For As4SeS (Pc), the pressure is sought at which the volume per atom equals 20.3 Å³ within 0.1 Å³. The search uses rev-vdW-DF2 as implemented in VASP 6.6.1. The available runs are restricted to 0, 1, 2 and 3 GPa.

Starting at 0 GPa yields 22.0 Å³. It is known that pressure lowers the volume per atom. With the present value too high, the search therefore moves to 1 GPa, which returns 21.4 Å³. Fitting a straight line to the last two results puts the target at roughly 2.8 GPa. The closest setting that can be used is 3 GPa, and it gives 20.3 Å³. This is within tolerance of the target, so the search ends here.